# Finding a crystal with a chosen band gap among crystals that contain germanium

Among 12 crystals that contain germanium, one with a band gap of 2.87 eV is wanted, to within 0.10 eV. The band gap is obtained for each candidate in turn with HSE06, using VASP. The structures used had previously been relaxed with PBEsol. Known values of mean atomic mass for the candidates are as follows.

\begin{tabular}{lrr}
\hline
candidate & structure & mean atomic mass (u) \\
\hline
ZnGeO3 & C2/m & 37.20 \\
MnGe & P2\_13 & 63.78 \\
GeS & R3m & 52.34 \\
SiGe3 & R3m & 61.49 \\
Si2Ge & Imma & 42.93 \\
CaGaGeH & P3m1 & 45.86 \\
Ge2Bi2Se5 & Cm & 106.45 \\
Si2GeC3 & P6\_3mc & 27.47 \\
Si2Ge & C2/m & 42.93 \\
SiGe5 & P3m1 & 65.21 \\
MgGeTe3 & Pm & 95.95 \\
Ti3GeO8 & Pmmm & 28.69 \\
\hline
\end{tabular}

Earlier results for crystals that contain germanium show that those with a higher mean atomic mass mostly have a smaller band gap. This trend, which holds for crystals that contain germanium, guides the choice of candidates. The first calculation, for CaGaGeH, yields 0.89 eV. That falls short, so the next candidate is Si2GeC3, with a lower mean atomic mass of 27.47 u. The calculation gives 2.81 eV. This crystal matches the target within the tolerance and is the one sought.